The task: among 10 crystals of three elements, find one whose mean nearest-neighbour distance is 2.6706 Å, within 0.0300 Å. We run PBEsol in GPAW for one crystal at a time. We do not need to calculate the mean atomic mass. It is known for all candidates:

```
candidate  structure  mean atomic mass (u)
MgCdS2         P-4m2                    50
NaLiSe2     P6_3/mmc                    47
HfGeO4        P2_1/c                    53
Li2TiTa         Pmm2                    61
TiAuPd          Cmmm                   117
Sc2Br3Cl3         Pm                    54
TiVN2          P-3m1                    32
MgZrSb2         R-3m                    90
TaAlO4         P-4m2                    45
NaNbO3        P4/mbm                    33
```

Among crystals of three elements, a higher mean atomic mass mostly goes with a larger mean nearest-neighbour distance, according to earlier results. That helps us pick the next candidate.

1. We begin with MgCdS2 and get 2.4648 Å.
2. Too low. The next candidate should have a higher mean atomic mass. We choose Li2TiTa, whose mean atomic mass is 61 u, and get 2.6996 Å.

That is close enough to 2.6706 Å. This crystal is the one we wanted.